Screening crystals of the Cu3Au type for a target Young's modulus

We search 8 crystals of the Cu3Au type for one with a Young's modulus of 168.78 GPa, give or take 10.00 GPa, running r2SCAN+rVV10 in VASP 6.6.1 for one candidate at a time. The table lists the mean nearest-neighbour distance of every candidate, taken from earlier calculations.

```
candidate,mean nearest-neighbour distance (Å)
HfAg3,2.957
Al3Ir,2.714
ScPt3,2.809
HgPd3,2.830
Ru3Mo,2.704
Ni3Ge,2.492
NbIr3,2.762
HfRh3,2.761
```

Earlier results for crystals of the Cu3Au type show that those with a larger mean nearest-neighbour distance mostly have a lower Young's modulus. This guides the choice of candidates.

We begin the search at NbIr3, which yields 547.44 GPa. Too high. We pick HfAg3 with a larger mean nearest-neighbour distance of 2.957 Å and obtain 76.32 GPa. That is too low, so we move to a crystal with a smaller mean nearest-neighbour distance: HgPd3, at 2.830 Å. It gives 102.33 GPa. The result lies below the target. Next is ScPt3, whose mean nearest-neighbour distance is smaller (2.809 Å), and it yields 273.61 GPa. The search stops here after four runs. The results so far and the search rule put the wanted mean nearest-neighbour distance between 2.809 Å and 2.830 Å, but none of the untried candidates falls in that range. The closest result is 102.33 GPa for HgPd3.